Finding the pressure that gives Li3Sb (P6_3/mmc) the lattice parameter a I want

Which pressure brings the lattice parameter a of Li3Sb (P6_3/mmc) to 4.499 Å, within 0.008 Å, can be answered with MACE-MPA-0 calculations in MACE 0.3.16, and that is what was done here. The calculations can only be done at 0, 1.5, 3 and 4.5 GPa, not at values in between.

Starting at 0 GPa, the calculation yields 4.663 Å.
The value so far is too high, and since pressure usually shortens the lattice parameters, the next setting to try is 3 GPa, which gives 4.543 Å.
From a straight line through the last two runs, the target should be met at around 4.1 GPa. The closest setting is 4.5 GPa, and it gives 4.495 Å.
The result is within the tolerance, which ends the search after three runs.